This section looks for the pressure that gives SnTe (rock salt) a lattice parameter a of 6.245 Å, within 0.010 Å. All runs use r2SCAN in VASP 6.6.1. Calculations are available only at 0, 1.5, 3 and 6 GPa.

Run 1 is at 0 GPa and gives 6.371 Å. A result that is too high calls for a change of setting. The change is chosen because pressure usually shortens the lattice parameters. 3 GPa is taken next. It yields 6.245 Å. The tolerance is met. The search took two runs in total.